**Finding the biaxial strain in the (11-20) plane that gives NaLiTaNbO6 (R3) a target in-plane stress**

For NaLiTaNbO6 (R3) we ask which biaxial strain in the (11-20) plane gives an in-plane stress of 4.63 GPa within 0.60 GPa. The answer comes from a series of revPBE calculations carried out in SIESTA 5.4.2. Only -3, -1.5, +1.5 and +3 % can be chosen as settings for a run.

The starting run at -1.5 % comes out at -3.29 GPa. The value so far is too low. Since more stretching needs more tensile stress, the next run uses +3 %, which gives 4.39 GPa. Since this lies within the tolerance, we stop here.